Aim: find the biaxial strain in the (110) plane at which Al2Cu (I4/mcm) has a density of 4.321 g/cm³, within 0.007 g/cm³, using PET-OMat-S in UPET. Runs are possible only at 0, +1, +2 and +3 %.

Starting at +3 % gives 4.269 g/cm³. Because stretching a crystal usually lowers its density, a value that is too low points to +1 % as the next setting. It gives 4.335 g/cm³. Since the results at +1 % and +3 % bracket the target, +2 % is tried next and gives 4.301 g/cm³. The search ends without a match. Of +1 % and +2 %, whose results enclose the target 4.321 g/cm³, +1 % is closer with 4.335 g/cm³, but still outside tolerance. A linear estimate places the target at about +1.4 %.